Which of the 14 crystals of three elements reaches a band gap of 5.69 eV, within 0.20 eV? We answer this by calculating candidates one at a time with revPBE+D3(BJ) in CP2K. Before these calculations, the structures had already been relaxed with PBE.

The candidates and their known mean atomic mass are listed in the table.

\begin{tabular}{lr}
\hline
candidate & mean atomic mass (u) \\
\hline
Zn3CdO4 (Pm) & 46.6 \\
Cu2PbO2 (C2/c) & 73.3 \\
Ga2SbAs (P3m1) & 84.0 \\
AlPO4 (P3\_121) & 20.3 \\
Si5SnC6 (P3m1) & 27.6 \\
CaMgO2 (Fd-3m) & 24.1 \\
La2SO6 (C2/c) & 45.1 \\
In2SbN (R-3m) & 91.4 \\
CaMgO2 (R-3m) & 24.1 \\
GaInSb2 (P-4m2) & 107.0 \\
Ga3InSb4 (Cm) & 101.4 \\
Al2GaBr9 (P-3m1) & 70.2 \\
CsRbI8 (Pc) & 123.4 \\
ZnCdSe2 (R3m) & 83.9 \\
\hline
\end{tabular}

Earlier results for crystals of three elements show that those with a higher mean atomic mass mostly have a smaller band gap. We use this to guide the choice of candidates.

The search begins with Zn3CdO4, with a band gap of 0.43 eV.

Too low. We therefore moved to a lower mean atomic mass and took AlPO4, with 20.3 u. It yields 5.82 eV.

That matches the target of 5.69 eV within the tolerance, and the search ends after two runs.